We determine the biaxial strain in the (001) plane at which the volume per atom of C (diamond) reaches 5.35 Å³ to within 0.02 Å³, using GFN1-xTB calculations in tblite. The settings considered here are limited to -3, -2, -1 and 0 %.

A first run is performed at 0 % and gives 5.57 Å³.

The present value is too high. Because stretching a crystal usually gives it more volume, the appropriate next setting is −1 %, and this yields 5.48 Å³.

A straight line through the last two runs reaches the target at approximately −2.4 %. The nearest available setting, −2 %, gives 5.40 Å³.

A linear estimate from the two latest runs gives approximately −2.6 %. Running at the nearest available setting, −3 %, yields 5.32 Å³.

No admissible setting is found: −3 % and −2 % are neighbouring settings whose results bracket 5.35 Å³, but neither lies within the tolerance. The nearest result, 5.32 Å³, is obtained with −3 %, and a straight line between the two results reaches the target at about −2.6 %.